NaYS2 (R-3m): setting Poisson's ratio by pressure

This search looks for the pressure at which the Poisson's ratio of NaYS2 (R-3m) comes to 0.235, to within 0.001. PBEsol calculations, run in Quantum ESPRESSO 7.5. Only 0, 0.5, 1 and 2 GPa are open for calculation.

The first calculation, at 0 GPa, returns 0.232.

Run one sat at the edge of the available settings and came out too low. With one side left to search, 1 GPa is next. Result: 0.238.

A straight line through the last two runs reaches the target near 0.50 GPa. Nearest available setting 0.5 GPa gives 0.235.

This result is close enough to 0.235, and the search ends.